Si2GeSn (P31m): adjusting biaxial strain in the (0001) plane to reach a given mean nearest-neighbour distance

The task in this entry is to find the biaxial strain in the (0001) plane at which the mean nearest-neighbour distance of Si2GeSn (P31m) comes to 2.440 Å, with a tolerance of 0.001 Å. I use GFN1-xTB in tblite. Calculations can be done at -3, -2, -1 and 0 % and at no other settings.

At 0 % the result is 2.459 Å. The value so far is too high. Since stretching a crystal usually moves its atoms apart, I move to −1 %, which gives 2.450 Å.

From the last two runs, a straight line points to about −2.1 %. At −2 %, the nearest available setting, the result is 2.440 Å. This is within the tolerance, so I stop here.